Among 11 crystals of four elements, a crystal with an effective electron mass of 0.420 mₑ is sought, within a tolerance of 0.020 mₑ. Each candidate is calculated in turn, with PBE in VASP 6.6.1.

From previous calculations, the following values of the band gap are known for the candidates.

```
candidate    structure  band gap (eV)
Y2AlGaO6           R-3            4.7
La3YAl4O12       Im-3m            3.3
LiGaSn2O6           R3            1.9
Al2GaPN2          P2_1            2.6
Sr2ZrTiO6        Fm-3m            2.4
MgHf2ZnO6       Pmc2_1            3.5
Zn2CdTeSe2        P3m1            0.4
Cs5KZnSe4           Cc            1.5
Zn5Cd5Se8S2         Cm            0.6
RbMgScN2         P-4m2            1.3
Ba3Hf2SnO9      P4/mmm            2.3
```

Previous results for crystals of four elements point to a common tendency, namely that a larger band gap mostly accompanies a larger effective electron mass. This informs the choice. The search began with RbMgScN2. Its effective electron mass came out as 0.381 mₑ. The value lies below the target. The next calculation was for Cs5KZnSe4, which has a larger band gap (1.5 eV), and the result was 0.303 mₑ. Against expectation, Cs5KZnSe4 gave a result further from the target. The band gap does not account for everything, and the search goes on. As the value is too low, the search moved to a larger band gap, choosing Ba3Hf2SnO9 (2.3 eV). The calculation gave 0.423 mₑ. The result matches the target of 0.420 mₑ, so this is the crystal that was looked for. The search took three runs.